Tuning the volume per atom of Si2CO6 (C2) by strain along [010] under uniaxial stress

To find out which strain along [010] under uniaxial stress brought the volume per atom of Si2CO6 (C2) to 10.821 Å³ (within 0.010 Å³), I did a series of calculations in SevenNet 0.13.0 with SevenNet-l3i5. I was limited to runs at -2, -1, 0, +1 and +2 %, so no intermediate settings were tried.

The starting point was 0 %, and the run there gave 10.766 Å³.

Since stretching a crystal usually gives it more volume and the current value was too low, the next run went to +1 %. That run gave 10.822 Å³. Since that was close enough to 10.821 Å³, no further runs were needed.